# Selecting one of the crystals of four elements by its formation energy

Which of 11 crystals of four elements has a formation energy of -2.383 eV/atom, within 0.100 eV/atom? To answer this, we calculate the formation energy of one candidate after another with revPBE in SIESTA 5.4.2.

We begin from the values of volume per atom found in earlier calculations, which are given for each candidate in the table.

```
candidate            volume per atom (Å³)
YRe2GeC (Cmcm)                      16.59
YRe2SiC (Cmcm)                      15.89
Li2NbVO6 (R3)                       10.74
Ni3Cu2AgGe2 (Pmm2)                  13.31
Ba3Sr3Pb2S2 (P-4m2)                 41.31
GeSnSb4Te8 (P2/m)                   32.21
CoNiPBr (P3m1)                      18.70
AlIn4Sb2N3 (R3m)                    21.12
SrCaRu2O6 (Imm2)                    12.37
HfTiN2F2 (P-4m2)                    11.10
Ca2NbRuO6 (I4/m)                    12.34
```

Since earlier results for crystals of four elements show that a larger volume per atom mostly accompanies a higher formation energy, we let the volume per atom guide the choice.

For AlIn4Sb2N3, the first candidate, the formation energy is found to be -0.074 eV/atom. Since the value is too high, the next candidate should have a smaller volume per atom. We choose Li2NbVO6 (10.74 Å³), which gives -2.369 eV/atom. This meets the requirement, and the search is complete after two runs.